Search for a specified isotopically pure lattice thermal conductivity at 300 K in crystals that contain arsenic

The aim is to find, among 10 crystals that contain arsenic, one whose isotopically pure lattice thermal conductivity at 300 K equals 37 W/(m K) within 1 W/(m K). Candidates are calculated one at a time with PET-MAD-S 1.6, using UPET.

Earlier calculations provide the Debye temperature of each candidate, listed as follows.

| candidate | structure | elastic Debye temperature (K) |
|---|---|---|
| Al3Sb2As | Imm2 | 307.07 |
| In5Sb2As3 | Imm2 | 213.31 |
| Al2GaSb2As | I-4m2 | 294.11 |
| Al2SbAs | P3m1 | 317.19 |
| Si2As2O | Cmc2_1 | 364.90 |
| CuGeAsSe | R3m | 281.33 |
| FeAs2 | Pnnm | 525.28 |
| GaIn2SbAs2 | P3m1 | 232.10 |
| Ga5As4P | Imm2 | 337.45 |
| GaAlAs2 | P3m1 | 348.56 |

Earlier results for crystals that contain arsenic link a higher Debye temperature to a higher isotopically pure lattice thermal conductivity at 300 K in most cases, and the candidates are chosen accordingly. In5Sb2As3 is calculated first and gives an isotopically pure lattice thermal conductivity at 300 K of 10 W/(m K). The value is too low. We therefore turn to Si2As2O, whose Debye temperature is higher at 364.90 K, and obtain 19 W/(m K). Being below the target, the result calls for a higher Debye temperature. The next candidate, FeAs2 at 525.28 K, gives 37 W/(m K). This crystal meets the target, and no further candidates are examined.